The aim here is to find the biaxial strain in the (10-10) plane at which Te (P3_121) has a volume per atom of 31.726 Å³, within 0.020 Å³, using LDA calculations in CP2K. Calculations can be carried out only at -1.5, -1, -0.5 and 0 %, so any answer is restricted to these settings.

We start at 0 %, which gives 32.120 Å³. Because stretching a crystal usually gives it more volume and the current value is too high, the workflow selects -0.5 % as the next setting. It returns 31.982 Å³. A linear estimate from the last two results puts the target at roughly -1.43 %, so the next run is at -1.5 %. It gives 31.739 Å³. This meets the target of 31.726 Å³ within the tolerance, which concludes the search.